**Finding the biaxial strain in the (001) plane that gives WMo3O12 (Pm) the wanted band gap**

The question is at which biaxial strain in the (001) plane the band gap of WMo3O12 (Pm) reaches 1.782 eV, within 0.010 eV. We answer it with r2SCAN+rVV10 calculations in the unnamed plane-wave code. One thing to keep in mind: the structures were relaxed beforehand with a different method, rVV10. Runs exist for 0, +0.5, +1 and +1.5 %. Those are the only settings we can pick from.

The first run, at 0 %, gives 1.703 eV.
So the opening run was at the edge of the range, and it gave too low a value. There is no room to go further out, which means every remaining candidate is on one side. We take +1 % next and get 1.860 eV.
A linear estimate from the last two points puts the target near +0.50 %. So we go to +0.5 %, the closest available setting, and get 1.782 eV.
This result is within the tolerance, which ends the search.